### Selecting by Fermi velocity among elemental crystals

Among 11 elemental crystals, I wanted to find one with a Fermi velocity of 3.8 ×10⁵ m/s, allowing 0.5 ×10⁵ m/s. Rather than calculating all of them, I computed the Fermi velocity with PBE+D4 in VASP 6.6.1 for one candidate after another. I begin with the mean nearest-neighbour distance of the candidates, known from earlier calculations and given in the table below.

```
candidate    mean nearest-neighbour distance (Å)
Au (fcc)                                   2.903
Ca (I4/mmm)                                3.754
La (I4/mmm)                                3.596
S (R-3m)                                   2.544
Rb (bcc)                                   4.828
In (I4/mmm)                                3.300
Sr (bcc)                                   4.068
Al (fcc)                                   2.818
Ca (fcc)                                   3.888
S (Pm-3m)                                  2.545
Cs (bcc)                                   5.252
```

Earlier results for elemental crystals show that those with a larger mean nearest-neighbour distance mostly have a lower Fermi velocity. I use this to guide the choice of the next candidate.

The first candidate is Al, with a Fermi velocity of 14.8 ×10⁵ m/s. As the value is too high, I went on to Sr, whose mean nearest-neighbour distance of 4.068 Å is larger. The calculation gives 2.9 ×10⁵ m/s. A linear estimate from the last two results places the target near a mean nearest-neighbour distance of 3.973 Å. The closest remaining candidate is Ca (fcc) (3.888 Å), which gives 3.8 ×10⁵ m/s. Ca (fcc) meets the target of 3.8 ×10⁵ m/s with 3.8 ×10⁵ m/s, after three runs.